At which pressure does the band gap of Ba2HfTiO6 (P4mm) come to 3.00 eV, to within 0.01 eV? We answer this question with rSCAN calculations in Quantum ESPRESSO 7.5. The geometries were not optimized anew: they had been relaxed beforehand with r2SCAN. Calculations are available only at the following settings: 0, 5, 10 and 20 GPa.

The first run, at 20 GPa, gives 3.13 eV. The first run was made at the extreme setting, and the value obtained is too high. Only settings on one side remain, so 10 GPa is taken next. It gives 3.04 eV. A linear estimate from the last two results places the target near 5.6 GPa. We therefore run at 5 GPa, the nearest setting available, and obtain 2.98 eV. We conclude that the target of 3.00 eV cannot be met with the available settings. It falls between the results for 5 GPa and 10 GPa, neighbours in the list, and both miss the tolerance. The closest result, 2.98 eV, belongs to 5 GPa. A linear fit between the two points reaches the target at about 6.7 GPa.